At which pressure does the mean nearest-neighbour distance of BaClF (P4/nmm) reach 2.7865 Å, within 0.0040 Å? r2SCAN calculations in VASP answer this. Calculations are available only at the following settings: 0, 1.5, 3 and 4.5 GPa.

A first run is made at 4.5 GPa. It gives 2.7661 Å.

Because pressure usually brings the atoms closer together and the value so far is too low, 1.5 GPa is the setting to try next. It gives 2.8110 Å.

By a linear estimate, the target lies at about 3.1 GPa. The next run uses the nearest available setting, 3 GPa, and gives 2.7871 Å.

With this value inside the tolerance, the search is complete after three runs.

The table lists each of these runs in sequence.

```json
[
  {"pressure (GPa)": 4.5, "mean nearest-neighbour distance (Å)": 2.7661},
  {"pressure (GPa)": 1.5, "mean nearest-neighbour distance (Å)": 2.8110},
  {"pressure (GPa)": 3, "mean nearest-neighbour distance (Å)": 2.7871}
]
```